**Search among crystals of space group P6_3/mmc for a target mean nearest-neighbour distance**

This search looked for a mean nearest-neighbour distance of 2.21 Å, within 0.03 Å, among 9 crystals of space group P6_3/mmc. The mean nearest-neighbour distance was computed candidate by candidate with PET-MAD-S 1.6 in UPET. The table below gives the known mean atomic mass of every candidate.

| candidate | mean atomic mass (u) |
|---|---|
| V2AlC | 35 |
| LiNbO2 | 33 |
| Zr2SN2 | 49 |
| KHgAs | 105 |
| Ti3SiGe2 | 53 |
| Mg3Cd | 46 |
| ScTe | 86 |
| LuAlO3 | 50 |
| ScSe | 62 |

The search drew on earlier results for crystals of space group P6_3/mmc, in which a higher mean atomic mass mostly coincided with a larger mean nearest-neighbour distance.

1. First, ScTe was calculated. Its mean nearest-neighbour distance came out as 2.92 Å.
2. Too high. A lower mean atomic mass was sought, and Mg3Cd, at 46 u, gave 3.08 Å.
3. Against expectation, Mg3Cd moved the result away from the target, showing that the mean atomic mass did not account for everything. The search continued. Since the value exceeded the target, LiNbO2 was chosen for its lower mean atomic mass of 33 u. Its result was 2.12 Å.
4. Linear estimate of the mean atomic mass at the target: about 34 u. Nearest remaining candidate: V2AlC (35 u). Result: 2.19 Å.

This crystal met the target, so the search stopped here.